Which biaxial strain in the (111) plane brings the density of ZnO (zinc blende) to 5.871 g/cm³, within 0.010 g/cm³? Calculations with PBEsol in Quantum ESPRESSO can answer this. Please keep in mind that only -3, -2, -1 and 0 % can be computed. Intermediate settings are not accessible.

At 0 %, the calculation gives 5.736 g/cm³. Because stretching a crystal usually lowers its density, and the current value is too low, the appropriate next step is -2 %. The run there gives 5.864 g/cm³. That is close enough to the target of 5.871 g/cm³, and the search concludes after two runs.